Setting the density of Ti3VO8 (Cmmm) by biaxial strain in the (001) plane

Calculations with MACE-MPA-0 in MACE 0.3.16 determine at which biaxial strain in the (001) plane the density of Ti3VO8 (Cmmm) reaches 4.13 g/cm³, to within 0.01 g/cm³. Calculations are available only at -1.2, 0, +1.2 and +2.4 %.

Starting at -1.2 %, the value is 4.26 g/cm³. The current value is too high, and stretching a crystal usually lowers its density. This points to 0 % as the next setting. It gives 4.20 g/cm³. The linear estimate from the last two runs is about +1.4 %. The closest setting available is +1.2 %, which gives 4.13 g/cm³. The result lies close enough to 4.13 g/cm³, within the tolerance, and the search is complete.